The thickness of a film with (110) faces at which the ionisation energy of BaTe (rock salt) attains 3.840 eV, within 0.020 eV, was located by means of PBE calculations in VASP 6.6.1. Runs are available at 7.5, 12.5, 17.5 and 22.6 Å and at no other settings.

The search started at 22.6 Å, where the value obtained was 3.964 eV. An extreme setting was used for the first run, and its value exceeded the target. The remaining candidates therefore all lay to one side of it. Moving to 12.5 Å gave 3.848 eV. With this value inside the tolerance, the search was concluded.